For Ta (bcc), we search for the pressure that gives a Grüneisen parameter of 1.716, within 0.010. Each run uses PBEsol in VASP. We pick the answer from 0, 4, 8, 12 and 16 GPa, because those are the only settings we can run.

At 0 GPa, the first calculation yields 1.807.

Our first run sits at an extreme setting, and its value comes out too high. Only settings on one side remain, so we try 8 GPa next, which gives 1.695.

The runs at 0 GPa and 8 GPa enclose the target, so we pick 4 GPa between them and obtain 1.747.

Between 4 GPa and 8 GPa there is no further setting to try, and neither result falls within the tolerance of the target. The best we have is 8 GPa, which gives 1.695. Interpolating linearly, 1.716 would lie at about 6.4 GPa.